This section asks which biaxial strain in the (110) plane gives Mn2InAu (P4/mmm) a density of 10.509 g/cm³, within 0.030 g/cm³, and answers it with MACE-MPA-0 calculations in MACE 0.3.16. Calculations can be done at -2, -1, 0, +1 and +2 % and at no other setting.

At 0 %, the first run gives 10.235 g/cm³. It is known that stretching a crystal usually lowers its density. With the current value too low, the search continues at −1 %, which yields 10.371 g/cm³.

A straight line through the two latest results crosses the target near −2.0 %. The closest available setting is −2 %, and it yields 10.509 g/cm³. This is within the tolerance, and the search ends.